### Screening crystals of space group P4/mmm that contain fluorine for a target density of states near the Fermi level

Which of these 9 crystals of space group P4/mmm that contain fluorine has a density of states near the Fermi level of 0.247 states/eV per atom, within 0.020 states/eV per atom? The density of states near the Fermi level is calculated with r2SCAN in GPAW 26.7.0, one candidate at a time.

For each candidate, the volume per atom is known from earlier calculations:

| candidate | volume per atom (Å³) |
|---|---|
| VO2F | 12.5 |
| SbO2F | 14.4 |
| RbWAs2F | 21.5 |
| KWN2F | 13.0 |
| CsWN2F | 14.6 |
| RbWN2F | 13.6 |
| GaH2F | 11.5 |
| InH2F | 15.1 |
| RbWP2F | 20.0 |

As a guide, earlier results show that crystals of space group P4/mmm that contain fluorine with a larger volume per atom mostly have a higher density of states near the Fermi level.

The first candidate is CsWN2F, and its density of states near the Fermi level comes out as 0.368 states/eV per atom.

Since the result is above the target, a crystal with a smaller volume per atom comes next. VO2F, at 12.5 Å³, gives 0.246 states/eV per atom.

This crystal is within the tolerance, and the search is complete.